One by one, 13 crystals of two elements can be calculated with r2SCAN in the unnamed plane-wave code. The question is which of them has a shear modulus of 37.9 GPa, within 5.0 GPa. Earlier calculations give the volume per atom of each candidate, as listed below.

```
candidate,structure,volume per atom (Å³)
ZrRu,CsCl type,17.3
CrPd4,I4/m,14.8
WPb2,P6_422,22.1
NiSi,Pnma,11.9
Cr3Si,Pm-3n,11.2
CdO,rock salt,13.0
NaCu2,cubic Laves,15.2
ZrB2,P6/mmm,10.3
Ta2Nb,CdI2 type,18.0
MoP2,Cmc2_1,14.8
MoSb,CsCl type,18.0
GeC,wurtzite,11.9
Sn4S5,I4/m,24.5
```

Within crystals of two elements, earlier results link a larger volume per atom to a lower shear modulus in most cases. That link steers the choice. Calculated first, ZrB2 yields a shear modulus of 239.6 GPa. The result is too high. Aiming lower, we pick a candidate with a larger volume per atom, namely Sn4S5 with 24.5 Å³, and obtain 22.0 GPa. A straight line through the last two results puts the target at a volume per atom of about 23.5 Å³. Of the crystals left, WPb2 comes nearest, at 22.1 Å³, and gives 36.2 GPa. This crystal meets the target, and the search stops here.